**Determining the biaxial strain in the (001) plane that yields a target density in Al2O3 (C2/m)**

Calculations with PBEsol in Quantum ESPRESSO are used to find the biaxial strain in the (001) plane at which the density of Al2O3 (C2/m) matches 3.606 g/cm³, with a tolerance of 0.008 g/cm³. Runs were possible at -1.6, -0.8, 0, +0.8 and +1.6 % only, and the discussion below is confined to these settings.

The first calculation, at 0 %, gives 3.580 g/cm³. At −0.8 %, the calculation gives 3.622 g/cm³. This setting was selected because the preceding value was too low and because stretching a crystal usually lowers its density. A linear interpolation between the results for −0.8 % and 0 % suggests that the target of 3.606 g/cm³ would be reached at approximately −0.50 %. These two settings are neighbours, however, and neither yields a result within the tolerance, so the search ends without a match. The closer of them is −0.8 %, with 3.622 g/cm³.